### Which of the crystals of space group I-4m2 has the wanted minimum direct gap?

Here the question is which of 9 crystals of space group I-4m2 reaches a minimum direct gap of 3.09 eV, within 0.09 eV. The candidates are calculated with PBEsol0 in VASP, one at a time. Before these calculations, the structures had been relaxed with another method, PBE.

We start from the mean atomic mass, which is known for all candidates. It is listed here:

```json
[
  {"candidate": "VGaSi2O8", "mean atomic mass (u)": 25.4},
  {"candidate": "Sc2AlN3", "mean atomic mass (u)": 26.5},
  {"candidate": "AlIn2N3", "mean atomic mass (u)": 49.8},
  {"candidate": "AlB2N3", "mean atomic mass (u)": 15.1},
  {"candidate": "Cd4HgS5", "mean atomic mass (u)": 81.1},
  {"candidate": "YVSi2O8", "mean atomic mass (u)": 27.0},
  {"candidate": "AlGa2N3", "mean atomic mass (u)": 34.7},
  {"candidate": "VInSi2O8", "mean atomic mass (u)": 29.2},
  {"candidate": "ScVSi2O8", "mean atomic mass (u)": 23.3}
]
```

For crystals of space group I-4m2, a higher mean atomic mass has mostly gone together with a smaller minimum direct gap in earlier results. We use this to decide which candidate to try. The search starts with YVSi2O8, which gives 2.80 eV. That is too low, so the next candidate should have a lower mean atomic mass: ScVSi2O8, at 23.3 u. It gives 3.13 eV. Since the result lies within the tolerance of the target, this is the crystal we were searching for.